### A crystal with a set Young's modulus, sought among crystals that contain carbon

Target: a Young's modulus of 402.6 GPa, within 7.0 GPa, among 10 crystals that contain carbon. Each candidate is calculated in turn with PET-MAD-S 1.6 in UPET. Values of formation energy from earlier calculations are given for each candidate in the table below.

| candidate | formation energy (eV/atom) |
|---|---|
| NbVPC (P-6m2) | -0.835 |
| ZrTi2WC4 (I-4m2) | -0.764 |
| Ta3NbC4 (I4/mmm) | -0.728 |
| Hf2TaCN2 (Pm) | -1.491 |
| Hf2Ti3C5 (R-3m) | -1.047 |
| HfTi2CN2 (I4/mmm) | -1.661 |
| LiMgC12 (P6/mmm) | 0.018 |
| Ge3C (C2/m) | 0.584 |
| NbV2CN2 (Amm2) | -0.815 |
| ZrHf3SiCN2 (Pm) | -1.199 |

The choice was guided by earlier results for crystals that contain carbon: where the formation energy is higher, the Young's modulus is mostly lower. First candidate: Hf2TaCN2. Result: 358.6 GPa. To bring the result up, HfTi2CN2 is calculated next, with a lower formation energy of -1.661 eV/atom. It gives 400.4 GPa. With this, a crystal matching the target of 402.6 GPa is identified. The search ends here.